Problem: which of 11 crystals of four elements has an elastic constant C11 of 97.7 GPa, within 9.0 GPa? I calculate the elastic constant C11 with MACE-MPA-0 in MACE, one candidate at a time. The table below shows the volume per atom for every candidate, taken from earlier calculations.

| candidate | structure | volume per atom (Å³) |
|---|---|---|
| TiTa3Nb4C4 | P3m1 | 13.9 |
| Cd8TeSe3S4 | P3m1 | 29.0 |
| CsBa2AsCl2 | P-6m2 | 39.3 |
| Si6GeSnC6 | R3m | 12.4 |
| SrSn2PbO6 | P4/mmm | 13.9 |
| Co2PdRu2Si10 | R3m | 14.5 |
| CaCdAsCl | P-6m2 | 29.0 |
| Ti3Ni3Si2Ge | P-6 | 13.4 |
| LaEuAl6Ru4 | P6/mmm | 18.0 |
| Ga2InB2Sb5 | R3m | 26.1 |
| AlTlAsP | P3m1 | 25.5 |

Among crystals of four elements, a larger volume per atom has mostly gone with a lower elastic constant C11 in earlier results, and this guides my choice. I begin with Ti3Ni3Si2Ge and get an elastic constant C11 of 238.6 GPa. To bring the value down I need a larger volume per atom, so I calculate AlTlAsP (25.5 Å³) and find 98.7 GPa. This crystal meets the requirement, and the search ends.